This memo tracks a search on YC2 (I4/mmm). The strain along [001] under uniaxial stress is varied until the maximum zone-centre phonon frequency without LO shift is 1692 cm⁻¹ within 3 cm⁻¹. All runs use PET-OMat-S in UPET. Runs are possible at -3, -2, -1 and 0 % only.

The first run is at -2 %. It gives 1674 cm⁻¹.

Below target. We try -1 % to learn which way to move. It gives 1655 cm⁻¹.

By a straight line through the last two results, the target lies at about -2.9 %. Closest setting: -3 %. It gives 1694 cm⁻¹.

That meets the target of 1692 cm⁻¹ within the tolerance. No further runs are needed.

The table gives every run described above, in order of execution.

| strain (%) | max. phonon at Γ, no LO shift (cm⁻¹) |
|---|---|
| -2 | 1674 |
| -1 | 1655 |
| -3 | 1694 |